Which of 10 crystals of three elements reaches a net spin moment per atom of 1.770 μB, within 0.060 μB? To answer this, the net spin moment per atom is computed with r2SCAN+rVV10 in VASP for one candidate at a time. A prior relaxation with r2SCAN provided the crystal structures on which these calculations are based. The table below lists the density of states near the Fermi level of each candidate, as known from earlier calculations.

```
candidate,structure,DOS within 0.2 eV of the Fermi level (states/eV per atom)
Mn5FeGe2,Amm2,0.6
Sc2NiO4,I4/mmm,0.1
AlFe6Si,R-3m,0.8
Y3TiO6,P-62m,0.4
Sr2CrO4,I4/mmm,0.4
Al4Co2Pt,Cm,0.3
TaVO4,Cmmm,0.3
SrRuO3,I4/mcm,0.2
FePdTe2,P-3m1,0.6
InFe6Si,R-3m,0.6
```

In earlier results for crystals of three elements, crystals whose density of states near the Fermi level is higher mostly have a net spin moment per atom that is larger, which serves as a guide for the selection.

Beginning with FePdTe2, the workflow obtains a net spin moment per atom of 0.742 μB. The result falls short of the target, so the search moves to AlFe6Si, whose density of states near the Fermi level of 0.8 states/eV per atom is higher. It gives 1.740 μB. This crystal satisfies the target within the tolerance, which ends the search after two runs.